## Finding the pressure that gives KMnP (P4/nmm) a chosen maximum atomic spin moment

We look for the pressure that brings the maximum atomic spin moment of KMnP (P4/nmm) to 1.333 μB, within 0.020 μB, using PBE calculations in GPAW 26.7.0. Runs are possible only at the following settings: 0, 2, 4 and 8 GPa.

The search starts at 0 GPa, which gives 1.711 μB. Since the first run sat at one end of the range and came out too high, only the settings on the opposite side are left. 4 GPa is next and gives 1.428 μB. Right direction, too short a step. Going further, to 8 GPa, gives 1.341 μB. The run at 8 GPa gives 1.341 μB and meets the target. In all, three runs were needed.

All runs described above, in the order they were made:

| pressure (GPa) | max. spin moment of an atom (μB) |
|---|---|
| 0 | 1.711 |
| 4 | 1.428 |
| 8 | 1.341 |